Goal: an energy above the undeformed crystal of 4.0 meV/atom for PbO (P4/nmm), within 0.2 meV/atom, by adjusting the uniaxial strain along x. Calculations: PBE+D3(BJ), the unnamed code. I have -3, -2.4, -1.8, -1.2 and -0.6 % to choose from when setting up runs, and nothing in between.

Starting at -0.6 %, I get 0.1 meV/atom. The result so far is too low. Since the energy rises as the crystal is deformed further, I moved to -1.8 %, which gives 1.4 meV/atom. Right direction, not far enough yet. Next is -2.4 %, giving 2.5 meV/atom. That step went the right way but not far enough, so I went further, to -3 %. It gives 3.9 meV/atom. The target of 4.0 meV/atom is met within the tolerance, and the search stops.